## Finding a target density among crystals that contain nitrogen

The task was to find a crystal with a density of 6.0 g/cm³, within 0.1 g/cm³, among 11 crystals that contain nitrogen. Calculations used r2SCAN+rVV10 in VASP, one crystal after another.

The mean atomic mass was already known for every candidate. It is listed below.

```
candidate    structure  mean atomic mass (u)
Al2B4PN5            Cm                  16.5
InBN2            P-3m1                  38.4
GaBN2             Amm2                  27.1
Al2GaP2N          P3m1                  33.3
SiC2N4           Pn-3m                  15.4
LaMgNO          P4/mmm                  48.3
In4AsPN2         P-42m                  74.1
InBAsN            Amm2                  53.6
GaB2N3            Fmm2                  22.2
Al2B2PN3         P-6m2                  18.6
AlGa2B3P3N3      P-62m                  27.8
```

Earlier results for crystals that contain nitrogen showed a pattern. Those with a higher mean atomic mass mostly had a higher density. This guided the choice.

The first candidate was GaBN2. Its density came out as 4.1 g/cm³. The value fell short, so we moved to a higher mean atomic mass. InBAsN, at 53.6 u, gave 4.6 g/cm³. This was too low. We picked In4AsPN2, with a higher mean atomic mass of 74.1 u. The result was 6.0 g/cm³. That was within the tolerance, so this crystal was the one sought. No more crystals were tried.